This search seeks the biaxial strain in the (110) plane for which the density of ZrTiPb2O6 (P4mm) equals 7.90 g/cm³ within 0.02 g/cm³. All runs are PBEsol calculations in VASP. Only the settings -1.2, 0, +1.2 and +2.4 % are available for calculation.

Run 1 is at +2.4 % and gives 7.78 g/cm³.

The search has so far given a value that is too low. We used the fact that stretching a crystal usually lowers its density to choose the next setting. That setting is 0 %. The result is 8.04 g/cm³.

A straight line through the last two runs reaches the target at about +1.3 %. The nearest available setting is +1.2 %, which gives 7.91 g/cm³.

The target is met within the tolerance. The search ends with this run.

The following table gives every run described above, in the order of execution.

```
strain (%)  density (g/cm³)
2.4                    7.78
0                      8.04
1.2                    7.91
```